**Searching crystals of four elements for a target density**

This search asks which of 15 crystals of four elements has a density of 4.24 g/cm³ to within 0.20 g/cm³. Candidates are calculated one by one with PET-MAD-S 1.6, using UPET. Below, each candidate is shown with its mean atomic mass, which is known beforehand.

| candidate | mean atomic mass (u) |
|---|---|
| Ni2PtRuSi4 (Pm) | 66 |
| Mg5Cd3Se3S5 (Cm) | 53 |
| Hf4PdPt3Ge4 (P-43m) | 141 |
| Li2GePbSe4 (I-4) | 76 |
| Ta2NbWO8 (Imm2) | 64 |
| AlGa5As3P3 (Pm) | 58 |
| Cs2YAgCl6 (Fm-3m) | 68 |
| AlCuAgPd (F-43m) | 76 |
| Hg4PbTe4Se (R3m) | 160 |
| BaAlAuH6 (F-43m) | 41 |
| Ba2HCl2F (P-4m2) | 61 |
| ScAlIn4As6 (P3m1) | 82 |
| Ti2IrMoSi4 (Pm) | 62 |
| ZnBePb2As4 (Ama2) | 99 |
| BaZrB2O6 (R-3) | 35 |

The choice is guided by a trend seen in earlier results for crystals of four elements: a higher mean atomic mass mostly means a higher density.

1. The first candidate is Li2GePbSe4, and its density comes out as 4.54 g/cm³.
2. The result is above the target. Next is Ni2PtRuSi4, with a lower mean atomic mass of 66 u, which gives 8.25 g/cm³.
3. The rule of thumb fails for Ni2PtRuSi4, whose result lies further from the target. So the mean atomic mass is only part of the story, and we go on. We need a lower value, so we choose BaAlAuH6 with its lower mean atomic mass of 41 u. It gives 5.28 g/cm³.
4. Too high, so we pick a lower mean atomic mass. For BaZrB2O6, with 35 u, we get 4.38 g/cm³.

This crystal is the one we were looking for.